At which pressure does the lattice parameter c of GaCuO2 (Cmc2_1) reach 9.4626 Å, within 0.0200 Å? Calculations with LDA in SIESTA are used to find it. No settings other than 0, 2.5, 5, 7.5 and 10 GPa can be run.

Starting at 0 GPa gives 9.7819 Å. Pressure usually shortens the lattice parameters. With the value too high, 2.5 GPa is the next setting, and it yields 9.6615 Å.

A linear estimate from the last two runs puts the target near 6.6 GPa. The next run is at 7.5 GPa, the closest setting available, and gives 9.4651 Å. That meets the target of 9.4626 Å. Search complete.